## Exercise: adjusting the pressure to set the lattice parameter a of Al12CuRu (Amm2)

We look for the pressure that brings the lattice parameter a of Al12CuRu (Amm2) to 8.53 Å, with a tolerance of 0.01 Å, using r2SCAN calculations in the unnamed plane-wave code. The runs are restricted to 0, 2.5, 5 and 10 GPa, and no other settings can be used.

A first run at 0 GPa yields 8.82 Å. At this stage the value is too high. We know that pressure usually shortens the lattice parameters, so we move to 5 GPa and obtain 8.66 Å.

A linear estimate from the last two runs puts the target at about 9.1 GPa. The nearest setting we can use is 10 GPa, giving 8.53 Å. The target of 8.53 Å is met within the tolerance, and the search ends here.